For Mg3InAg4 (R-3m), the density is to be brought to 6.91 g/cm³ within 0.01 g/cm³ by choosing the biaxial strain in the (0001) plane. Runs use r2SCAN in VASP. Calculations are limited to -0.5, 0, +0.5 and +1 %.

At 0 %, the first calculation gives 7.01 g/cm³. The value so far is too high. Since stretching a crystal usually lowers its density, the next setting is +1 %, on the side this points to. It gives 6.91 g/cm³. +1 % is the answer, with 6.91 g/cm³. In total the search used two runs.